## Search over pressure for a chosen volume per atom of LiI (rock salt)

For LiI (rock salt), the pressure is varied until the volume per atom reaches 26.05 Å³ within 0.20 Å³. Each run is a PBE calculation in CP2K. The data set covers 0, 1, 2, 3 and 4 GPa and no intermediate settings.

A first calculation at 0 GPa yields 27.68 Å³. The value so far is too high. Since pressure lowers the volume per atom, the next run uses 1 GPa, which gives 26.48 Å³.

The last step went the right way but not far enough, so the next run goes further, to 3 GPa. It gives 24.69 Å³. The target lies between the results at 1 GPa and 3 GPa, so the next run is at 2 GPa, between the two. It gives 25.50 Å³. Neither 1 GPa nor 2 GPa gives a result within the tolerance, even though these neighbouring settings enclose the target of 26.05 Å³. The better of the two is 1 GPa, at 26.48 Å³. A linear estimate between them puts the target at about 1.4 GPa.